# Mn2FeTe3 (R-3c): adjusting pressure to reach a chosen maximum atomic spin moment

The question here is which pressure gives Mn2FeTe3 (R-3c) a maximum atomic spin moment of 2.601 μB, within 0.080 μB. We calculate the maximum atomic spin moment with revPBE, using Quantum ESPRESSO. The calculations use crystal structures that we relax beforehand with PBEsol. We can only run the calculations at 0, 2, 4 and 8 GPa.

We start at 0 GPa and obtain 3.076 μB. I start at one end of the range, and the result is too high. This leaves settings on one side only. With 4 GPa, the value becomes 2.135 μB.

From a linear estimate based on the last two runs, we expect the target near 2.0 GPa. We run at 2 GPa, the closest available setting, and obtain 2.575 μB. This lies within the tolerance of the target, so the search ends after three runs.